The density of AlGaPN (Cm) as a function of the biaxial strain in the (001) plane

We want to find the biaxial strain in the (001) plane at which the density of AlGaPN (Cm) reaches 3.862 g/cm³, within 0.007 g/cm³. To answer this, we run r2SCAN calculations in VASP. Keep in mind that runs are possible at -1.6, -0.8, 0, +0.8 and +1.6 % and at no other settings.

Our starting point is 0 %. There the result is 3.899 g/cm³. The result is too high. Physics helps with the next choice here: stretching a crystal usually lowers its density. Following this, we move to +1.6 %, which gives 3.828 g/cm³. A straight line through the last two runs reaches the target at about +0.83 %. The nearest setting available is +0.8 %, which gives 3.863 g/cm³. This value is close enough to the target, so the search is finished.